The task is to find, among 10 films that contain sulfur, a crystal whose surface energy is 1.09 J/m² within 0.02 J/m². The calculations use Stillinger-Weber in LAMMPS. They are done one candidate at a time.

The following table lists the mean nearest-neighbour distance of the candidates. All values come from earlier calculations.

\begin{tabular}{lrrr}
\hline
candidate & crystal structure & film & mean nearest-neighbour distance (Å) \\
\hline
Zn2TeS(11-20) & R3m & 8.1 Å & 2.4300 \\
ZnHgSeS(11-20) & R3m & 8.3 Å & 2.4291 \\
Cd2HgSe2S(100) & Imm2 & 8.5 Å & 2.5751 \\
Zn4SeS3(010) & Cm & 9.8 Å & 2.3631 \\
CdHgS2(11-20) & P3m1 & 8.3 Å & 2.5293 \\
Zn5SeS4(100) & Imm2 & 7.7 Å & 2.3582 \\
Zn2CdSeS2(100) & I-4m2 & 9.9 Å & 2.4088 \\
CdHgSeS(11-20) & R3m & 8.6 Å & 2.5587 \\
ZnHg2SeS2(11-20) & P3m1 & 10.4 Å & 2.4693 \\
Cd5Te4S(11-20) & R3m & 9.0 Å & 2.7161 \\
\hline
\end{tabular}

For films that contain sulfur, mean nearest-neighbour distance and surface energy tend to move in opposite directions. A larger mean nearest-neighbour distance mostly means a lower surface energy. This trend steers the search.

First candidate: Zn2CdSeS2(100), with a surface energy of 0.99 J/m². The last result is too low. So the next candidate has a smaller mean nearest-neighbour distance: Zn5SeS4(100), at 2.3582 Å. It gives 1.12 J/m². Drawing a straight line through the last two results gives about 2.3699 Å for the mean nearest-neighbour distance. Of those left, Zn4SeS3(010) (2.3631 Å) is nearest: 1.10 J/m². This is the crystal we wanted. No further candidates are needed.